Which of 10 films that contain strontium has an ionisation energy of 4.102 eV, within 0.070 eV? I calculate the ionisation energy with PBE in Quantum ESPRESSO, one candidate at a time. I used structures that had been relaxed beforehand with PBEsol. For each candidate, the band gap is available from earlier calculations:

| candidate | crystal structure | film | band gap (eV) |
|---|---|---|---|
| Sr4H7Br(001) | – | 14 Å, Br at the surface | 3.3 |
| Sr4H7F(001) | – | 14 Å, F at the surface | 3.0 |
| Sr4H7Cl(001) | – | 14 Å, Cl at the surface | 3.3 |
| SrH2(001) | – | 14 Å, H at the surface | 3.0 |
| Sr2MgH5I(10-10) | – | 9 Å, I at the surface | 2.0 |
| Sr2MgH6(10-10) | – | 9 Å, H at the surface | 1.6 |
| SrF2(111) | fluorite | 16.6 Å | 6.5 |
| SrTe(110) | rock salt | 18.7 Å | 1.4 |
| BaSrI2F2(11-20) | R-3m | 8.5 Å | 3.4 |
| SrZrO3(100) | Pnma | 11.6 Å | 3.7 |

Earlier results for films that contain strontium show that those with a larger band gap mostly have a higher ionisation energy. I used this to choose among the candidates.

Starting with SrH2(001), I obtain an ionisation energy of 4.199 eV. Since the value is above the target, I choose Sr2MgH5I(10-10), whose band gap is smaller at 2.0 eV. Its result is 5.121 eV. The result for Sr2MgH5I(10-10) moved away from the target, against the rule of thumb, so the band gap is not all that counts. I continue the search. Since the value is above the target, I choose SrTe(110), whose band gap is smaller at 1.4 eV. Its result is 4.144 eV. This is the crystal I was looking for.